We have 12 crystals of space group P3m1 and want one with a density of 6.041 g/cm³, give or take 0.200 g/cm³. Each candidate gets its own PET-MAD-S 1.6 calculation in UPET 0.3.1.

The search can draw on the mean atomic mass, known for all candidates and listed below.

```
candidate       mean atomic mass (u)
Ga3In2AuSb6                   113.86
Zn5PbTe5Se                    104.26
NaLiAl2S4                      26.52
LiCuHBr                        37.85
HgPbTe2                       165.75
HgPb2Te2S                     150.38
AlBPN                          20.69
YScGaN3                        40.93
KLaZnH6                        27.72
Ga5InAs6                       76.08
Mg3CdS4                        39.20
La2Al3Ga3PdPt3                104.97
```

Earlier data on crystals of space group P3m1 suggest that the mean atomic mass and the density rise together: a higher mean atomic mass mostly comes with a higher density. The choice of candidates follows this.

For NaLiAl2S4, the first candidate, the calculation returns 2.047 g/cm³.

The result falls short. The next candidate, Ga3In2AuSb6, has a higher mean atomic mass of 113.86 u and yields 6.125 g/cm³.

That matches the target of 6.041 g/cm³, and the search ends after two runs.